### Target density for NaLiTaNbO6 (C2): a search over biaxial strain in the (100) plane

I search for the biaxial strain in the (100) plane that brings the density of NaLiTaNbO6 (C2) to 4.957 g/cm³ ± 0.020 g/cm³, calculating with PBE in CP2K 2026.2. I can run calculations only at the following settings: -2, 0, +1 and +2 %.

I start at +2 % and obtain 4.802 g/cm³.

The value so far is too low. Since stretching a crystal usually lowers its density, I moved to 0 %, which gives 4.953 g/cm³. It matches the target of 4.957 g/cm³ within the tolerance. Search complete.